The task is to determine at which biaxial strain in the (001) plane the in-plane stress of NbAs (I4_1md) comes to 6.296 GPa within 0.700 GPa. Each run is a PBE calculation in VASP 6.6.1. In this exercise the calculations can be carried out only at the settings -2.4, -1.2, +1.2 and +2.4 %, so the answer must be chosen from among these values.

Starting at -1.2 %, we find -3.737 GPa. At this stage the value is too low. It is known that more stretching needs more tensile stress, and so the setting +1.2 % should bring the value closer to the target. The run gives 3.164 GPa. The straight line through the two latest runs meets the target at about +2.3 %. Taking the nearest available setting, +2.4 %, we find 6.662 GPa. The result lies within the tolerance, and the search for 6.296 GPa is complete after three runs.